The aim was to find the biaxial strain in the (001) plane at which the in-plane stress of Na3LiNb4O12 (C2) reached -3.641 GPa, within 0.400 GPa. This was done with PET-MAD-S 1.6 calculations in UPET 0.3.1. Only the settings -1.5, -0.75, +0.75 and +1.5 % were available for the runs.

The first value obtained, at +0.75 %, was 1.818 GPa.

The value so far was too high. Since more stretching needs more tensile stress, the next run used -1.5 %, which gave -3.845 GPa. That value was close enough to -3.641 GPa, and no further runs were made. In total the search took two runs.